Among 9 crystals of space group C2, one is wanted with a formation energy of -0.51 eV/atom, give or take 0.09 eV/atom. The formation energy comes from r2SCAN calculations in the unnamed plane-wave code, run for one candidate at a time.

Earlier calculations already give the mean nearest-neighbour distance for every candidate, as listed here.

<table>
<tr><th>candidate</th><th>mean nearest-neighbour distance (Å)</th></tr>
<tr><td>LaScSi2O7</td><td>1.73</td></tr>
<tr><td>Si2SnO6</td><td>1.65</td></tr>
<tr><td>AlAgSiTe2Se2</td><td>2.44</td></tr>
<tr><td>Ga2Ag2TeSe3</td><td>2.51</td></tr>
<tr><td>Ti2SiGeO8</td><td>1.70</td></tr>
<tr><td>K4TiCO6</td><td>1.89</td></tr>
<tr><td>Ge4Se7S</td><td>2.34</td></tr>
<tr><td>Zr2Hf4C5N</td><td>2.31</td></tr>
<tr><td>Si3CO8</td><td>1.52</td></tr>
</table>

Among crystals of space group C2, a larger mean nearest-neighbour distance has mostly gone with a higher formation energy in earlier results. That is a useful guide for picking the next candidate.

A first calculation for K4TiCO6 yields a formation energy of -2.14 eV/atom. Too low. Moving to a larger mean nearest-neighbour distance, the next choice is Ga2Ag2TeSe3 (2.51 Å), which yields -0.48 eV/atom. That is close enough to -0.51 eV/atom, which makes this the crystal the search was after.